### Finding a crystal with a specified band gap among films that contain chlorine

We ask which of 15 films that contain chlorine has a band gap of 2.2 eV, within 0.2 eV. We compute the band gap for one candidate at a time with PBEsol in GPAW. The table gives the mean nearest-neighbour distance of the candidates, taken from earlier calculations.

\begin{tabular}{lrrr}
\hline
candidate & crystal structure & film & mean nearest-neighbour distance (Å) \\
\hline
Si2Ge2Cl(010) & – & 13 Å, H-capped, Cl at the surface & 2.2688 \\
Cs2SnCl6(110) & Fm-3m & 3.7 Å & 2.6680 \\
Rb2CuBr2Cl2(001) & Cmce & 10.7 Å & 2.6028 \\
K4NaCl5(001) & I4/m & 9.2 Å & 2.9558 \\
Cd2PCl(11-20) & R3m & 8.6 Å & 2.4857 \\
KNa2Cl3(010) & Immm & 11.8 Å & 2.8373 \\
NaAgBrCl(11-20) & R3m & 6.1 Å & 2.5831 \\
Cs5Br4Cl(100) & I4/m & 16.9 Å & 3.4725 \\
BaCl2(001) & Pnma & 4.7 Å & 3.0108 \\
Rb2TiCl6(111) & Fm-3m & 5.7 Å & 2.5635 \\
CuCl(11-20) & wurtzite & 7.4 Å & 2.2349 \\
Rb2K3Cl5(010) & C2/m & 5.3 Å & 3.1554 \\
ZnCl2(100) & Pna2\_1 & 6.4 Å & 2.2419 \\
RbCl(001) & rock salt & 9.8 Å & 3.2527 \\
LiAgCl2(110) & P4/mmm & 10.7 Å & 2.5830 \\
\hline
\end{tabular}

Among films that contain chlorine, those with a larger mean nearest-neighbour distance mostly have a larger band gap, according to earlier results. The search uses this trend.

Our first candidate, NaAgBrCl(11-20), yields 2.5 eV. This exceeds the target. The next candidate has a smaller mean nearest-neighbour distance. We choose Rb2TiCl6(111), with 2.5635 Å, which yields 2.3 eV. This lies within the tolerance, so this crystal is the one looked for.